### Identification among crystals of space group P4mm that contain silicon of a crystal with a given density of states near the Fermi level

Which of 11 crystals of space group P4mm that contain silicon has a density of states near the Fermi level of 0.74 states/eV per atom, to within 0.02 states/eV per atom? Candidates are calculated one after another with PBE in CP2K. Earlier calculations provide the volume per atom for every candidate, as given in the following table.

\begin{tabular}{lr}
\hline
candidate & volume per atom (Å³) \\
\hline
W2Si3Ge & 14.09 \\
SrZrPd4Si4 & 17.58 \\
Pd3PtSi4 & 14.65 \\
SrZrCu4Si4 & 16.07 \\
Ni3PtSi2Ge2 & 13.48 \\
BaHfFe2Si2 & 20.54 \\
NiPdSiGe & 14.08 \\
SrZrNi4Si4 & 15.11 \\
Ta2Si3Ge & 15.15 \\
La2Pd3IrSi4 & 18.55 \\
Mo2Si3Ge & 14.12 \\
\hline
\end{tabular}

Earlier results for crystals of space group P4mm that contain silicon show that those with a larger volume per atom mostly have a higher density of states near the Fermi level. This trend guides the choice of the next candidate.

For the first candidate, NiPdSiGe, the calculation yields 0.31 states/eV per atom. With the value too low, La2Pd3IrSi4 is chosen next for its larger volume per atom of 18.55 Å³. The calculation returns 0.56 states/eV per atom. Too low. The search turns to BaHfFe2Si2, whose volume per atom of 20.54 Å³ is larger, and finds 0.74 states/eV per atom. The result is within the tolerance, and the search ends with this crystal.